The goal is a defect formation energy of 2.6 eV, within 0.2 eV. We test 14 point defects in crystals that contain gallium one by one, using PET-MAD-S 1.6 in UPET.

Earlier calculations provide the following values of maximum shift of a host atom.

| candidate | crystal structure | defect | max. shift of a host atom (Å) |
|---|---|---|---|
| AlGaIn4P6 | Cm | In vacancy (site 2 of 4), cell of 35 atoms | 1.1 |
| Ga3AlAs4 | Pm | Al vacancy (site 2 of 2), cell of 31 atoms | 0.2 |
| AlGa5Sb5As | Pmm2 | Ga-on-Sb antisite (site 5 of 5), cell of 24 atoms | 0.2 |
| AlGa3Bi2As2 | P3m1 | Ga-on-Al antisite, cell of 32 atoms | 0.0 |
| GaIn2As3 | P3m1 | As-on-Ga antisite, cell of 24 atoms | 0.1 |
| GaB5PN5 | P3m1 | P vacancy, cell of 47 atoms | 0.3 |
| Th2Ga | I4/mcm | Th vacancy, cell of 23 atoms | 0.1 |
| GaSb | I-4m2 | Sb vacancy, +3% biaxial strain in the (001) plane, cell of 31 atoms | 0.6 |
| Ga4In3As2P5 | Cm | As-on-Ga antisite (site 2 of 4), cell of 28 atoms | 0.2 |
| Ga2In4Se5S | – | Ga-on-In antisite (site 2 of 4), sheet, cell of 36 atoms | 0.2 |
| Ti6GaPb | P-6m2 | Ga-on-Ti antisite (site 1 of 2), cell of 24 atoms | 0.1 |
| Al5Ga2As7 | C2 | Ga-on-Al antisite (site 3 of 3), cell of 28 atoms | 0.0 |
| AlGaSbP | R3m | Ga vacancy, −2.25% biaxial strain in the (0001) plane, cell of 27 atoms | 0.4 |
| AlGa4As5 | Cm | As-on-Ga antisite (site 4 of 4), cell of 30 atoms | 0.1 |

In earlier results for point defects in crystals that contain gallium, a higher defect formation energy mostly comes with a larger maximum shift of a host atom. Candidates are chosen with this in mind.

The search begins with the Ga-on-Ti antisite in Ti6GaPb, which gives 0.0 eV. Below the target, the search moves to a larger maximum shift of a host atom and takes the Sb vacancy in GaSb (0.6 Å). This gives 3.1 eV. Linear estimate: a maximum shift of a host atom of about 0.5 Å. Nearest remaining candidate: the Ga vacancy in AlGaSbP, at 0.4 Å. Result: 2.7 eV. The tolerance is met. The search is complete after three runs.